Goal: find among 11 antimony-doped crystals a crystal whose change in volume per atom is -0.6 %, within 0.1 %. Each candidate was calculated separately with PBE+D3(BJ) in CP2K. The distance to the site's neighbours of each candidate was already known from earlier calculations and is listed below.

\begin{tabular}{lrrr}
\hline
candidate & crystal structure & defect & mean distance to neighbours (Å) \\
\hline
Te & P3\_121 & Sb-doped, cell of 27 atoms & 2.95 \\
CaLi2GeSO3 & Cm & Sb-doped, cell of 32 atoms & 2.01 \\
Ga2AsN & P-4m2 & Sb-doped, cell of 32 atoms & 2.66 \\
In2TeSe & R3m & Sb-doped, cell of 28 atoms & 2.83 \\
Al4AsP3 & R3m & Sb-doped, cell of 32 atoms & 2.56 \\
MgHgSe2 & P-4m2 & Sb-doped, cell of 32 atoms & 2.75 \\
In4AsP3 & Amm2 & Sb-doped, cell of 32 atoms & 2.76 \\
Si3GeC2 & P3m1 & Sb-doped, cell of 24 atoms & 2.23 \\
SiSnC2 & P3m1 & Sb-doped, cell of 32 atoms & 2.10 \\
CdTe & P3\_121 & Sb-doped, cell of 24 atoms & 2.79 \\
Si2Ge3C & P3m1 & Sb-doped, cell of 24 atoms & 2.58 \\
\hline
\end{tabular}

Earlier results for antimony-doped crystals showed that those with a larger distance to the site's neighbours mostly have a smaller change in volume per atom. This guided the choice of candidates.

The first candidate was Sb-doped SiSnC2, and its change in volume per atom came out as -0.2 %.

This was too high, so a crystal with a larger distance to the site's neighbours came next: Sb-doped Al4AsP3, whose distance to the site's neighbours is 2.56 Å. It gave 1.6 %.

Sb-doped Al4AsP3 did not follow the rule of thumb: its result lay further from the target. The distance to the site's neighbours was not all that mattered, so we kept going. Since the result was too high, we chose Sb-doped Te, with a larger distance to the site's neighbours (2.95 Å). Its result was -0.6 %.

So this was the crystal in question, found after three runs.